The goal is to find, among 11 films that contain arsenic, a crystal with an ionisation energy of 5.219 eV. A deviation of 0.030 eV is accepted. The ionisation energy of each candidate is computed separately with PBEsol+D3 in GPAW. All calculations start from structures that PBEsol had already relaxed.

Earlier calculations provide one band gap per candidate. The table lists these values.

```
candidate,crystal structure,film,band gap (eV)
In2SbAs(11-20),R3m,6.7 Å,0.243
Al4As3P(10-10),–,"14 Å, P at the surface",1.508
In2BAs3(11-20),P3m1,8.0 Å,0.682
Ga5As3P2(010),Cm,3.9 Å,1.639
AlAs(10-10),–,"14 Å, As at the surface",1.404
In3SbAsP(010),Cm,8.7 Å,0.975
Ga3AsP2(11-20),P3m1,7.8 Å,1.055
Al4As3N(10-10),–,"14 Å, N at the surface",0.909
Al4SbAs3(10-10),–,"14 Å, Sb at the surface",0.652
Ga3SbAsP(11-20),P3m1,4.1 Å,1.532
AlGa2In3As3P3(010),Cm,6.1 Å,0.430
```

The choice of candidates follows a trend seen in earlier results for films that contain arsenic. In these, a larger band gap usually comes with a higher ionisation energy.

1. The search begins with In2BAs3(11-20), which gives an ionisation energy of 4.758 eV.
2. The target is higher than this result. A candidate with a larger band gap is therefore chosen. AlAs(10-10), at 1.404 eV, gives 5.365 eV.
3. The result exceeds the target. So we choose Ga3AsP2(11-20), whose band gap is smaller at 1.055 eV. Its result is 5.240 eV.

This matches the target of 5.219 eV within the tolerance. It is the crystal that was sought.